TaNb2VO10 (Pm): pressure required for a target volume per atom

The aim is the pressure that brings the volume per atom of TaNb2VO10 (Pm) to 13.09 Å³, within 0.06 Å³. Calculations with r2SCAN in VASP answer this. Calculations are available only at 0, 1.5, 3, 4.5 and 6 GPa.

Starting at 3 GPa, the result is 12.57 Å³. The value so far is too low. Since pressure lowers the volume per atom, the next setting is 1.5 GPa, which gives 13.07 Å³. The result matches the target of 13.09 Å³ within tolerance, and no further runs are needed.